**A crystal with a set work function among films with (10-10) faces that contain carbon**

Goal: among 12 films with (10-10) faces that contain carbon, one with a work function of 4.676 eV, within 0.080 eV. Candidates run one by one with PBE in GPAW.

Each candidate already has a calculated mean nearest-neighbour distance, listed below.

```
candidate          crystal structure                    film  mean nearest-neighbour distance (Å)
Nb2C(10-10)                CdI2 type                  10.9 Å                                2.158
ZrHf2C3(10-10)                 P-3m1                  11.4 Å                                2.226
Ta4Nb2C3(10-10)                    –  8 Å, Nb at the surface                                2.152
NbVC2(10-10)                    R-3m                   4.4 Å                                2.008
TaNb2C3(10-10)                 P-3m1                   5.5 Å                                2.053
MoC(10-10)                 NiAs type                   5.0 Å                                2.104
V2AlC(10-10)                P6_3/mmc                  12.6 Å                                2.178
Zr2CN(10-10)                    R-3m                   3.8 Å                                2.140
TaSiC2(10-10)                 P6_3mc                   8.4 Å                                1.920
Cs3NbAl2C3(10-10)              P-62m                   5.4 Å                                2.388
WSiC2(10-10)                  P6_3mc                   5.4 Å                                1.865
SiC(10-10)                 NiAs type                  12.4 Å                                2.012
```

For films with (10-10) faces that contain carbon, earlier results link a larger mean nearest-neighbour distance mostly to a smaller work function, which guides the next choice.

Run 1 is Cs3NbAl2C3(10-10), with work function at 1.800 eV.

The result is too low, so NbVC2(10-10) follows, its mean nearest-neighbour distance smaller at 2.008 Å. Result 4.389 eV.

That is too low, so the next candidate has a smaller mean nearest-neighbour distance: TaSiC2(10-10), with 1.920 Å. It gives 4.028 eV.

The result for TaSiC2(10-10) goes the wrong way. Mean nearest-neighbour distance does not decide everything. Search goes on. Since the value was too low, WSiC2(10-10) was calculated next, its mean nearest-neighbour distance of 1.865 Å being smaller. The result was 4.667 eV.

4.667 eV for WSiC2(10-10) meets the target of 4.676 eV, after four runs.